For SiC (R3m), the pressure is sought at which the density equals 3.196 g/cm³ to within 0.005 g/cm³. The calculations employ SevenNet-l3i5 and were run in SevenNet. The available settings are limited to 0, 1.5, 3 and 6 GPa, and calculations at intermediate values are not possible.

The initial run was made at 0 GPa and produced 3.171 g/cm³.

It is established that pressure raises the density. Given that the value so far is too low, the next setting to examine is 1.5 GPa, and its result is 3.195 g/cm³.

The search is therefore complete, having required two runs in total.